At which pressure does LaS (rock salt) reach a mean nearest-neighbour distance of 2.9173 Å, within 0.0020 Å? We answer this with PBE calculations in SIESTA 5.4.2. Any run has to use one of 0, 1, 2 and 3 GPa.

At 0 GPa, the first result is 2.9522 Å. It is known that pressure usually brings the atoms closer together. As the current value is too high, the search moves to 2 GPa and obtains 2.9288 Å. A straight line through the last two runs reaches the target at about 3.0 GPa. The nearest available setting is 3 GPa, which gives 2.9174 Å. This lies within the tolerance of the target, so the search ends after three runs.